**Searching single layers for a target minimum direct gap**

The target is a minimum direct gap of 3.077 eV, within 0.100 eV. There are 11 single layers to choose from. Candidates are calculated one by one, using r2SCAN+D3(BJ)-ATM in the unnamed plane-wave code.

The table below shows the mean nearest-neighbour distance for each candidate. These values come from earlier calculations.

```
candidate  mean nearest-neighbour distance (Å)
W2SeS3                                    2.42
Be2PI                                     2.18
Sn4Se7S                                   2.67
GeSbTe3                                   2.65
BiSbS3                                    2.61
CdMoTeO6                                  1.86
ScSbTe2Se                                 2.85
InSe                                      2.64
LuYCl6                                    2.60
WS2                                       2.41
MoPBr                                     2.51
```

For single layers, earlier results link two properties. When the mean nearest-neighbour distance is larger, the minimum direct gap is mostly smaller. The search follows this trend.

Start with MoPBr. The calculation gives 0.384 eV. Too low. The next candidate needs a smaller mean nearest-neighbour distance. That is CdMoTeO6, at 1.86 Å. Its result is 3.715 eV. The result is above the target. A crystal with a larger mean nearest-neighbour distance is needed. WS2 has a mean nearest-neighbour distance of 2.41 Å, and it gives 1.964 eV. That is too low. So the next crystal should have a smaller mean nearest-neighbour distance. The choice is Be2PI, with a mean nearest-neighbour distance of 2.18 Å. It gives 3.103 eV. This is the crystal we were looking for.